We seek, among 9 crystals that contain boron, a crystal with a minimum direct gap of 2.2 eV to within 0.2 eV. Each candidate is calculated in turn with PBEsol, using GPAW. The crystal structures used here had been relaxed beforehand with rev-vdW-DF2.

For guidance we have the mean atomic mass of each candidate, which is known in advance and given in the following table.

```
candidate    structure  mean atomic mass (u)
BN           rock salt                    12
AlB3N4              Pm                    14
BN                 R3m                    12
B6PN5            P-62m                    14
BN         zinc blende                    12
B6PN5              R32                    14
In3B5N8           Pmm2                    32
B8PN7             Fmm2                    13
ScBN2             P3m1                    21
```

Earlier results for crystals that contain boron show that those with a higher mean atomic mass mostly have a smaller minimum direct gap. This guides the choice among the candidates.

A first calculation, for AlB3N4, gives 3.5 eV. As the last result is too high, we move to ScBN2, whose mean atomic mass is higher at 21 u, and obtain 2.3 eV. This meets the target 2.2 eV within the tolerance, and the search among the crystals concludes after two runs.